# Screening crystals of space group R3m that contain selenium for a given minimum direct gap

The search looks among 13 crystals of space group R3m that contain selenium for one with a minimum direct gap of 0.451 eV, within 0.080 eV. Each candidate is calculated in turn with PBE+D3 in SIESTA.

The following table shows the volume per atom for each candidate, taken from earlier calculations.

```
candidate    volume per atom (Å³)
ZnCdTeSe                    29.21
GaInSe2                     27.73
Cd2SeS                      27.01
MgZn3CdSe5                  24.97
InSe                        30.66
Mg5Te4Se                    32.24
BiSb3Te3Se3                 30.72
MgHgTeSe                    30.19
Cd5Te4Se                    33.66
Mg2SeS                      24.70
BiSbTe2Se                   31.94
MgZnSe2                     24.83
Zn5Te4Se                    28.07
```

The search was guided by earlier results for crystals of space group R3m that contain selenium. In these, the minimum direct gap is mostly smaller where the volume per atom is larger.

The search begins with BiSb3Te3Se3, which gives 0.203 eV. This lies below the target. A smaller volume per atom is needed. MgHgTeSe has 30.19 Å³ and gives 0.524 eV. The crystal meets the condition. The search took two runs.